From 11 crystals that contain tellurium, a crystal is to be identified whose band gap is 2.436 eV, within 0.040 eV. The band gap is obtained one candidate at a time from HSE06@PBE calculations in GPAW. The crystal structures had been relaxed with r2SCAN before these calculations. The mean atomic mass is known for every candidate and is given in the following table.

| candidate | structure | mean atomic mass (u) |
|---|---|---|
| MgZnCdTeSe2 | Cmc2_1 | 81 |
| Ga7Te10 | R32 | 104 |
| Pb4Te3S | C2/m | 155 |
| Cd4TeSeS2 | Cm | 90 |
| ZnIn2TeSe3 | Cm | 94 |
| Zn4TeSe3 | P-43m | 78 |
| Na2TeBr6 | Fm-3m | 73 |
| Cs2Te3 | Cmc2_1 | 130 |
| Cd4TeSe2S | Pm | 96 |
| Zn3CdTe4 | P-43m | 102 |
| ZnCdHgTe3 | Imm2 | 127 |

The choice is guided by earlier results for crystals that contain tellurium: where the mean atomic mass is higher, the band gap mostly takes a smaller value.

The search begins with Cd4TeSe2S. Its band gap is calculated to be 1.009 eV. Since the value is too low, a candidate with a lower mean atomic mass is chosen, namely Na2TeBr6 (73 u). The calculation gives 2.433 eV. The search is thus complete: this crystal meets the requirement within the tolerance.